Tuning the density of LiNbO2 (P6_3/mmc) through the biaxial strain in the (10-10) plane

The aim of this part of the work was to locate the biaxial strain in the (10-10) plane for which the density of LiNbO2 (P6_3/mmc) equals 5.768 g/cm³ within a tolerance of 0.020 g/cm³. The calculations were carried out with PET-OMat-S+D3(BJ) in UPET 0.3.1. Since runs are possible only at -2, -1, 0, +1 and +2 %, the answer is restricted to these values.

Starting at +1 %, we obtain 5.667 g/cm³.

It is known that stretching a crystal usually lowers its density. As the current result was too low, this pointed to −1 % as the next setting, and the run there gave 5.851 g/cm³.

A straight line through the last two results reaches the target at about −0.1 %. The nearest available setting is 0 %, which gives 5.756 g/cm³.

This value lies within the tolerance, so the search was complete after three runs.